To find where the maximum zone-centre phonon frequency without LO shift of Bi2BrClO2 (single layer) comes to 534.2 cm⁻¹, within 2.0 cm⁻¹, we vary the biaxial strain in its plane and calculate each setting with r2SCAN in VASP. We can compute the crystal only at -2, -1, 0, +1 and +2 %.

At +1 %, the calculation returns 525.2 cm⁻¹.

The value falls short, but a single point gives no direction. A second run at -1 % yields 545.6 cm⁻¹.

A linear estimate places the target around +0.1 %. We take the nearest setting, 0 %, and obtain 535.4 cm⁻¹.

This one is within the tolerance, and the search finishes.